At which pressure does the minimum direct gap of Ge5SnN8 (R-3m) come to 1.78 eV, within 0.01 eV? This was answered with LDA calculations in GPAW 26.7.0. Runs were possible only at 0, 2, 4 and 8 GPa.

A first calculation at 0 GPa returned 1.51 eV. Run 1, at the end of the range, fell short of the target. The search therefore continued on the one remaining side with 4 GPa, which gave 1.66 eV. The last two results, joined by a straight line, pointed to about 7.2 GPa. The nearest setting was 8 GPa, which gave 1.78 eV. The result fell inside the tolerance, so no further runs were made. The search took three runs.